There are 8 sheets that contain tin to choose from, and the target is a band gap of 1.8 eV, within 0.1 eV. Each candidate gets its own r2SCAN+D3(BJ) calculation in VASP. For every candidate, the mean nearest-neighbour distance is known from previous calculations:

| candidate | form | mean nearest-neighbour distance (Å) |
|---|---|---|
| ZrSn3Se8 | single layer | 2.7099 |
| CdSn5O6 | single layer | 2.1616 |
| Zr2PtSnS8 | 2 layers | 2.4663 |
| TiSnSe2S2 | single layer | 2.5110 |
| HfSnS4 | 2 layers | 2.5418 |
| Hf2SnS6 | single layer | 2.5208 |
| ZrHfSn2S8 | 2 layers | 2.5386 |
| GeSn2Te6 | single layer | 2.8759 |

Previous results offer a hint for sheets that contain tin: where the mean nearest-neighbour distance is larger, the band gap is mostly smaller. The search starts with GeSn2Te6, which gives 0.0 eV. Since the value is below the target, Zr2PtSnS8 follows, its mean nearest-neighbour distance of 2.4663 Å being smaller. It returns 1.4 eV. To bring the value up, a crystal with a smaller mean nearest-neighbour distance is chosen: CdSn5O6, at 2.1616 Å. It gives 1.8 eV. This crystal fits, and the search ends here.